Effect of strain along [010] under uniaxial stress on the band gap of Ga2AsP (Pmc2_1)

At which strain along [010] under uniaxial stress does the band gap of Ga2AsP (Pmc2_1) equal 0.65 eV, within 0.02 eV? The question is answered by PBE calculations in Quantum ESPRESSO 7.5. The setting can take only the values 0, +1.2, +2.4 and +3.6 %, and no others are available for calculation.

The search begins at 0 %, where the result is 0.83 eV.

At the limit of the range the value obtained was higher than required. The search therefore moves inward to +1.2 %, for which the calculation gives 0.74 eV.

A linear estimate from the last two runs places the target near +2.4 %. The closest available setting is +2.4 %, which gives 0.65 eV.

This satisfies the tolerance. In total the search comprised three runs.